# Finding a crystal with a given maximum zone-centre phonon frequency without LO shift among crystals of space group P6/mmm

Among 12 crystals of space group P6/mmm, we look for one whose maximum zone-centre phonon frequency without LO shift equals 409.1 cm⁻¹ to within 30.0 cm⁻¹. The maximum zone-centre phonon frequency without LO shift is calculated with PBE in VASP, one candidate after another. The following table summarises the mean nearest-neighbour distance for all candidates, as obtained in earlier calculations.

| candidate | mean nearest-neighbour distance (Å) |
|---|---|
| Li3N | 2.0163 |
| LaFe3Si2 | 2.5005 |
| Ag2Hg | 2.8328 |
| Hg | 3.2658 |
| WO3 | 1.9187 |
| Cd2Bi | 3.0930 |
| Sc2O3 | 2.1337 |
| MnB2 | 1.9029 |
| LaHg2 | 3.1110 |
| NbB2 | 2.0184 |
| LaRu3Si2 | 2.5806 |
| WSe3 | 2.4788 |

Among crystals of space group P6/mmm, a larger mean nearest-neighbour distance has mostly gone together with a lower maximum zone-centre phonon frequency without LO shift in earlier results. We use this trend to decide which candidate to try next.

Our first choice is LaHg2, for which we obtain 110.0 cm⁻¹. Since the value is too low, the search turns to a smaller mean nearest-neighbour distance, choosing LaFe3Si2 (2.5005 Å). It gives 404.1 cm⁻¹. Since this is within the tolerance of the target, this crystal is the one we were looking for.